A target surface energy among films that contain antimony

Which of 9 films that contain antimony has a surface energy of 0.336 J/m², within 0.030 J/m²? We calculate the surface energy one candidate at a time with AM05 in SIESTA 5.4.2.

For each candidate, the mean nearest-neighbour distance from earlier calculations is listed here.

```
candidate,crystal structure,film,mean nearest-neighbour distance (Å)
ZnSnSb2(110),I-42d,6.6 Å,2.7013
InCu2Sb(11-20),P-6m2,10.5 Å,2.5795
Cs5Sr2Sb3(100),I4/mmm,11.7 Å,3.5828
Ca2SbBr(11-20),P-6m2,5.3 Å,3.0042
PdBiSb(001),P-1,19.0 Å,2.7756
SbAs(11-20),R3m,10.1 Å,2.6538
GaIn2Sb3(11-20),P3m1,4.5 Å,2.7231
NiCuSb2(10-10),P-3m1,14.0 Å,2.5339
InNi2Sb(100),Pmn2_1,5.7 Å,2.5473
```

The choice is guided by earlier results for films that contain antimony, where a larger mean nearest-neighbour distance mostly went along with a lower surface energy.

First up is Cs5Sr2Sb3(100), which gives 0.288 J/m². That's too low, so next is a crystal with a smaller mean nearest-neighbour distance: Ca2SbBr(11-20), at 3.0042 Å. It gives 0.309 J/m². That matches the target within the tolerance. This crystal is the one we were looking for.